## Effect of pressure on the lattice parameter a of CdS (wurtzite)

The question is at which pressure the lattice parameter a of CdS (wurtzite) reaches 4.2017 Å, within 0.0050 Å. We answer it with rev-vdW-DF2 calculations in CP2K 2026.2. For this question, the choice is limited to 0, 1, 2, 3 and 4 GPa, since those are the only settings at which runs are possible.

At 3 GPa, the result is 4.1312 Å. At this point the result is too low. It is known that pressure usually shortens the lattice parameters. Following that, the next run uses 1 GPa, and the value there is 4.1765 Å. A linear estimate from the last two runs puts the target near -0.1 GPa. We run at 0 GPa, the closest available setting, and get 4.2017 Å. That meets the target within the tolerance, which ends the search after three runs.

The following table gives each run in turn, in the same order as they were made.

```
pressure (GPa),a (Å)
3,4.1312
1,4.1765
0,4.2017
```